The question is at which biaxial strain in the (001) plane the mean nearest-neighbour distance of In5Sb3As2 (I-4m2) reaches 2.7745 Å, within 0.0010 Å. We answer it with PBE calculations in VASP 6.6.1. The available runs are at -2.25, -1.5, -0.75 and 0 % only.

Starting from −0.75 %, we obtain 2.7676 Å. So far the result is too low. The physics helps here: stretching a crystal usually moves its atoms apart. Following that, we run 0 % and obtain 2.7748 Å. The result matches 2.7745 Å within the tolerance, which ends the search after two runs.